We want the biaxial strain in the (0001) plane at which LaCoO3 (R-3c) has an in-plane stress of 0.93 GPa, to within 0.20 GPa, and we find it with PET-OMat-S calculations in UPET. Only -1, -0.5, +0.5 and +1 % are available as settings for the runs.

At -0.5 %, the first calculation comes out at -1.09 GPa. The value so far is too low. Since more stretching needs more tensile stress, the next setting to try is +1 %, which gives 1.89 GPa.

On a straight line through the last two points, the target sits at about +0.52 %. The closest setting available is +0.5 %, with a result of 0.95 GPa. This is close enough to the target of 0.93 GPa, and the search stops.